The task is to find the biaxial strain in the (010) plane at which Zn6Cd2SeS7 (Cm) has a density of 4.44 g/cm³, to within 0.01 g/cm³. The calculations use PET-MAD-S 1.6 in UPET 0.3.1. Only the following settings are available for runs: -0.75, 0, +0.75 and +1.5 %.

At 0 %, the starting point, the result is 4.47 g/cm³. At this stage the value is too high. Physics helps with the next step: stretching a crystal usually lowers its density. We therefore choose +1.5 %, which gives 4.40 g/cm³.

The linear estimate from the last two runs is about +0.64 %. The nearest setting we can use is +0.75 %, and it yields 4.43 g/cm³. This result is close enough to the target of 4.44 g/cm³, and we stop here after three runs.